**Screening crystals of space group R-3m for a target band gap on the k-point mesh**

Among 10 crystals of space group R-3m, we look for one whose band gap on the k-point mesh lies within 0.10 eV of 0.67 eV. The calculations use VASP 6.6.1 at the PBE+U level, one candidate at a time. Zero stands for any gap under 0.1 eV. For reference, the table below lists the formation energy of every candidate, taken from earlier calculations.

```
candidate	formation energy (eV/atom)
K2FeSe2O6	-1.67
NbV3Cu2O8	-2.18
Cs2LiMn3F12	-2.97
Cs2HfCo3F12	-3.05
Co5SbO8	-1.51
GdHo4Al6Ga9	-0.48
Li4Al3FeO8	-2.79
Cs4Fe3CoF12	-2.73
Rb2Fe3SnF12	-2.79
CaCr3NiO8	-2.09
```

The search draws on a trend seen in earlier results for crystals of space group R-3m, where a higher formation energy mostly comes with a smaller band gap on the k-point mesh. For the first candidate, Co5SbO8, the result is 0.00 eV. The result lies below the target. We therefore move to a lower formation energy and try CaCr3NiO8 (-2.09 eV/atom), which gives 0.71 eV. As this falls within the tolerance, the search ends with this crystal after two runs.